We want the strain along [1-100] under uniaxial stress at which the uniaxial stress of SnSe2 (CdI2 type) reaches −0.9 GPa, within 0.2 GPa, and we find it with PBE+D3(BJ) calculations in VASP. Here the calculations cover -2, -1, +1 and +2 % and no other settings.

We begin with +2 %, which gives 1.7 GPa. Right now we are too high. Here the physics helps: more stretching needs more tensile stress. That points us to −1 %, which gives −0.9 GPa. That is within the tolerance, so we stop here after two runs.